Finding a crystal with a chosen density among crystals of space group Pmma

Which of 10 crystals of space group Pmma has a density of 9.854 g/cm³, within 0.300 g/cm³? We calculate the density for one candidate at a time. Each run uses PBE in the unnamed plane-wave code.

Each candidate comes with a known mean atomic mass. Here are the values.

| candidate | mean atomic mass (u) |
|---|---|
| Te | 127.60 |
| B | 10.81 |
| ScRe | 115.58 |
| NaF | 20.99 |
| P | 30.97 |
| NaY | 55.95 |
| ZrTa2N4 | 72.74 |
| AuIr | 194.59 |
| RbRe | 135.84 |
| NbSi | 60.50 |

Among crystals of space group Pmma, a higher mean atomic mass mostly goes with a higher density. This is known from earlier results. It guides the choice of candidates.

1. We begin with ScRe, which gives 10.872 g/cm³.
2. We are above the target. Next is ZrTa2N4, with a lower mean atomic mass of 72.74 u. Its result is 9.885 g/cm³.

The tolerance is met. We have found the crystal we were looking for.